Suppose we want the band gap of BeO (wurtzite) to be 9.02 eV, within 0.03 eV. At which pressure does this happen? We find out through calculations with r2SCAN, run in the unnamed plane-wave code. Only -2, -1, 0, 0.3, 0.7, 1.5, 3, 5, 7.5 and 10 GPa are available as settings for the runs, and any answer must be chosen from among them.

To get started, we calculate at -2 GPa and obtain 8.45 eV.

Since the first run sat at the edge of the available settings and its value was too low, all remaining candidates lie on one side. Of these, 0.3 GPa comes next, and it gives 8.57 eV.

A linear estimate from the last two runs points to roughly 8.92 GPa. The nearest setting we can use is 10 GPa, which gives 9.02 eV.

The result lies within the tolerance, which means the search is finished. Reaching 9.02 eV took three runs.